### Finding the pressure that gives LaInSb (I4_1md) a chosen lattice parameter a

The aim is to find the pressure that gives LaInSb (I4_1md) a lattice parameter a of 4.3001 Å, to within 0.0030 Å. Runs with SevenNet-l3i5 in SevenNet 0.13.0 settle the question. Runs are available only at the following settings: 0, 0.5, 1, 1.5 and 2 GPa.

A first run at 0 GPa yields 4.3534 Å. The value so far is too high. Since pressure usually shortens the lattice parameters, the next setting to try is 0.5 GPa, and it gives 4.3305 Å.

A straight line through the last two runs reaches the target at about 1.16 GPa. The nearest available setting is 1 GPa, which gives 4.3134 Å. From a straight line through the two latest results, the target should be reached at roughly 1.39 GPa. At 1.5 GPa, the nearest setting available, the result is 4.3012 Å. The result lies within the tolerance, and the search is finished.